The task is to locate the pressure at which Lu2BiN (P4/nmm) reaches a lattice parameter a of 4.3320 Å, with a tolerance of 0.0050 Å. Calculations were done with r2SCAN in the unnamed plane-wave code. Only the following settings can be checked: 0, 2, 4 and 8 GPa.

Starting at 0 GPa yields 4.4301 Å.

The value so far is too high. Since pressure usually shortens the lattice parameters, the next run moves to 2 GPa, which gives 4.4049 Å.

The next setting comes from a straight line through the last two runs, which hits the target at roughly 7.8 GPa. Nearest available is 8 GPa, with 4.3342 Å.

Since this is within tolerance, the search ends after three runs.

The table below gives every run from this memo, in order of execution.

```
pressure (GPa)   a (Å)
0               4.4301
2               4.4049
8               4.3342
```